Our question is this: which strain along a shortest lattice vector under uniaxial stress brings the mean nearest-neighbour distance of CdF2 (single layer) to 2.270 Å, to within 0.001 Å? To find out, we run calculations with PBE in GPAW 26.7.0. We can only run the calculations at the following settings: 0, +0.8, +1.6 and +3.2 %. Values in between are not available.

We start at 0 % and get 2.277 Å.

Here is what we know so far: the first run used the end of the range, and its value is too high. The remaining settings all lie on one side of it. Trying +1.6 % next, we get 2.264 Å.

Following a straight line through the last two runs, the target should be at about +0.86 %. So we try +0.8 %, the nearest available setting, and get 2.271 Å.

This result is within the tolerance, and we are done after three runs.